The question was which of 12 crystals that contain arsenic had a density of 4.971 g/cm³, within 0.080 g/cm³. We calculated the density one candidate at a time, with MACE-MPA-0 in MACE 0.3.16. What we knew going in was the mean atomic mass of each candidate, shown below.

```
candidate      structure  mean atomic mass (u)
GaIn2As2P          I-4m2                 80.03
BaSrAs4O12          P2/m                 39.81
Al3InAs4              Cm                 61.93
Al2Ga3InAs6         P31m                 68.96
LiAsP3HO10            C2                 20.99
CuGeAsSe             R3m                 72.52
Al12BiSb4AsP6         Cm                 53.36
Al4GaAsP4             Cm                 37.65
Si2AsP3O14            P1                 22.40
Ga5AsP4             Imm2                 54.74
BaCo2As2O8           R-3                 41.00
ScAlAs2         I4_1/amd                 55.45
```

We relied on a trend from earlier results for crystals that contain arsenic: a higher mean atomic mass mostly came with a higher density.

We picked BaSrAs4O12 to start with, and it came out at 4.876 g/cm³.

To bring the value up, the next pick had a higher mean atomic mass. It was Al12BiSb4AsP6, whose mean atomic mass was 53.36 u, and the result was 3.634 g/cm³.

This time the rule of thumb failed. Al12BiSb4AsP6 took us further from the target, so the mean atomic mass was not all that counted. We kept going. With the result below the target, we chose GaIn2As2P, which had a higher mean atomic mass at 80.03 u, and got 4.976 g/cm³.

That matched 4.971 g/cm³, which made this the crystal we had been after.